## Tuning the minimum optical phonon frequency of In2Pt (antifluorite) by pressure

At which pressure does In2Pt (antifluorite) have a minimum optical phonon frequency of 110.5 cm⁻¹? Tolerance 0.4 cm⁻¹. Runs use SevenNet-0 in SevenNet 0.13.0. The available settings are 0, 1, 2, 3 and 4 GPa. Nothing in between can be run.

First run at 0 GPa: 108.3 cm⁻¹.

The first run used the setting at one end of the range. Its value was too low. Only settings on one side are left, so 1 GPa is next. It gives 110.3 cm⁻¹.

The result is within the tolerance. The search is finished after two runs.